For Si3Ge3N8 (Pm), the biaxial strain in the (001) plane is adjusted until the band gap comes to 3.368 eV, within 0.010 eV. The band gap is calculated with PBEsol in VASP. Runs are available only at -2.25, -1.5, -0.75 and 0 %.

The search starts at −1.5 %. The result is 3.391 eV. The value is above the target. The direction is not yet known. A second run at −2.25 % gives 3.406 eV.

From a straight line through the last two runs, the target lies at about −0.35 %. At 0 %, the nearest setting, the result is 3.255 eV. The target falls between the values at −1.5 % and 0 %. A run at −0.75 % gives 3.335 eV. The settings −1.5 % and −0.75 % are neighbours. The target of 3.368 eV lies between their results. Neither result is within the tolerance. The closer one is −1.5 %, with 3.391 eV. A straight line between the two results reaches the target at about −1.19 %.